Search over share of S replaced by Se for the target band gap of CdS (zinc blende)

This search looks for the share of S replaced by Se at which the band gap of CdS (zinc blende) comes to 1.94 eV, within 0.04 eV, using HSE06@PBE in GPAW 26.7.0. The crystal structures come from a prior relaxation with PBEsol. We can run calculations only at 0, 25, 50, 75 and 100 %.

The search begins at 75 %, with a result of 1.53 eV. The first result falls short of the target, but one point does not fix the direction. A run at 100 % gives 1.40 eV. The last step went the wrong way, so the next run moves to the other side, to 50 %. It gives 1.65 eV. Since the last step did not go far enough, the next run lies beyond it, at 25 %, and gives 1.84 eV. The result moves toward the target but falls short, so we continue to 0 % and obtain 2.05 eV. The search ends without a match. 0 % and 25 % are adjacent settings whose results enclose the target of 1.94 eV, but neither lies within the tolerance. The best result comes from 25 %, which gives 1.84 eV. Interpolating linearly, the target corresponds to about 13 %.